**Selecting among crystals of space group P4mm by minimum direct gap**

The search asks which of 11 crystals of space group P4mm has a minimum direct gap of 1.8 eV, within 0.1 eV. The minimum direct gap is calculated with rVV10 in the unnamed plane-wave code, one candidate at a time. The following table lists the candidates together with their formation energy, which earlier calculations had already provided.

\begin{tabular}{lr}
\hline
candidate & formation energy (eV/atom) \\
\hline
GeSnO2 & -1.32 \\
CdSn3O4 & -1.26 \\
Ca2GeSnF8 & -3.11 \\
GeSnPb2F8 & -2.41 \\
Ca2TiSnO6 & -2.79 \\
SrSnO2 & -2.11 \\
ZnSnO2 & -1.26 \\
GeSn3O4 & -1.38 \\
CaSnO2 & -2.14 \\
Ba2GeSnF8 & -3.22 \\
BaSnO2 & -2.09 \\
\hline
\end{tabular}

Among crystals of space group P4mm, earlier results indicate that a higher formation energy mostly goes with a smaller minimum direct gap, so the search was steered by the formation energy of each candidate.

The search begins with Ca2GeSnF8, and the calculation gives 3.8 eV. Since the value lies above the target, the search moves to a higher formation energy and takes GeSn3O4 (−1.38 eV/atom), which yields 1.6 eV. The value falls short, so BaSnO2 is calculated next, as its formation energy of −2.09 eV/atom is lower. This gives 1.4 eV. Contrary to the rule of thumb, BaSnO2 took the value further from the target. The formation energy evidently does not decide the outcome by itself, and the search goes on. To bring the value up, the search turns to GeSnPb2F8, which has a lower formation energy of −2.41 eV/atom. Its result is 3.4 eV. A linear estimate from the last two results suggests a formation energy of about −2.15 eV/atom. Among the crystals not yet calculated, CaSnO2 is the closest, at −2.14 eV/atom, and its result is 1.8 eV. This crystal is therefore the one the search was looking for, found after five runs.